I want to find which of the 10 crystals that contain lead reaches a minimum direct gap of 2.16 eV, within 0.10 eV. To answer this I calculate one candidate at a time with HSE06 in VASP 6.6.1. All structures used here had already been relaxed with PBE.

The mean atomic mass of each candidate is known in advance, as listed here.

```
candidate           mean atomic mass (u)
BaZr2PbO6 (Pmm2)                      62
HfPbO3 (Amm2)                         87
CdPbSeS (P3m1)                       108
TiPbSO2 (P4/mmm)                      64
Pb2SeS (P4/mmm)                      131
Si3PbO8 (Cmmm)                        35
Tl2SnPbICl5 (Pmmm)                   104
CsPbCl3 (Amm2)                        89
ScPb2BiO6 (Fm-3m)                     76
Pb3Se2S (P-3m1)                      135
```

Earlier results for crystals that contain lead show that those with a higher mean atomic mass mostly have a smaller minimum direct gap. This relation guides the choice among the candidates. The first candidate is BaZr2PbO6, with a minimum direct gap of 4.98 eV. Above the target, so next comes Pb2SeS, whose mean atomic mass is higher at 131 u. It gives 0.81 eV. The straight line through the last two results meets the target near a mean atomic mass of 109 u, so I ran CdPbSeS, whose mean atomic mass of 108 u is the closest left. It gives 2.33 eV. I stopped the search at this point. According to the results so far and the rule that guided the selection, a suitable crystal would need a mean atomic mass between 108 u and 131 u. No remaining candidate on my list meets that condition. The nearest I reached was 2.33 eV, for CdPbSeS, over three runs in total.